Our goal here is a band gap of 1.41 eV for AlP (zinc blende), within 0.01 eV. We vary the shear strain between [110] and [001] and calculate each setting with PBEsol in VASP 6.6.1. Here the calculations cover 0, +0.75, +1.5 and +2.25 % and no other settings.

We begin with +2.25 %, which gives 1.34 eV. Starting at an end of the range, we get a value that is too low. That leaves one direction to search in. +1.5 % comes next and gives 1.38 eV. Fitting a straight line to the last two results, we land at roughly +0.94 %. The closest setting is +0.75 %, and there we get 1.42 eV. Close enough: the result sits within the tolerance, so the search ends here.